Calculations with r2SCAN in the unnamed plane-wave code, made one candidate at a time, are used to find which of 12 films that contain oxygen reaches an electron affinity of 1.81 eV, within 0.10 eV. The crystal structures had already been relaxed with PBEsol before these calculations were made. Here are the candidates alongside their band gap, as found in earlier calculations.

| candidate | crystal structure | film | band gap (eV) |
|---|---|---|---|
| HfSiO4(100) | Pmn2_1 | 8.9 Å | 3.749 |
| NbAlO4(010) | Pnc2 | 11.5 Å | 3.430 |
| HfO2(001) | – | 10 Å, O at the surface | 4.185 |
| Sr2ZrHfO6(100) | I4/m | 8.6 Å | 4.199 |
| MgO(10-10) | – | 12 Å, Mg at the surface | 3.725 |
| Bi2SeO2(100) | I4/mmm | 3.9 Å | 1.865 |
| CuBiTeO(100) | P4/nmm | 8.0 Å | 0.243 |
| In2Ag3BiO6(010) | C2/m | 5.1 Å | 1.399 |
| TiSiN2O(010) | Cc | 11.6 Å | 2.209 |
| ScInO3(11-20) | R3c | 10.8 Å | 2.607 |
| In2AgAuO4(11-20) | P-6m2 | 4.9 Å | 0.271 |
| LaCoO3(11-20) | R-3c | 10.8 Å | 0.310 |

Previous results for films that contain oxygen suggest a useful rule: where the band gap is larger, the electron affinity is mostly smaller. The search makes use of this.

The search opens with ScInO3(11-20), and the result is 4.25 eV.

To bring the value down, the next choice has a larger band gap: Sr2ZrHfO6(100), at 4.199 eV, giving 1.91 eV.

With that result, the search has found its crystal, after two runs.